**Searching among crystals with the zinc-blende structure for a crystal with a chosen volume per atom**

Calculations at the HSE06 level in the unnamed code are used here to find, one by one, which of 15 crystals with the zinc-blende structure has a volume per atom of 49.69 Å³, within 2.00 Å³. Below, each candidate is listed with its known mean atomic mass.

```
candidate  mean atomic mass (u)
SiC                          20
CsBr                        106
KCl                          37
GaF                          44
KBr                          60
MgS                          28
GaN                          42
BN                           12
CsCl                         84
CdTe                        120
CaO                          28
PbS                         120
HgTe                        164
CsI                         130
MgO                          20
```

The choice of candidates draws on earlier results for crystals with the zinc-blende structure, in which those with a higher mean atomic mass mostly show a larger volume per atom.

A first calculation on CsBr yields 68.51 Å³. Too high. Next is KBr, whose mean atomic mass of 60 u is lower, with a result of 50.17 Å³. Being within the tolerance, this crystal concludes the search.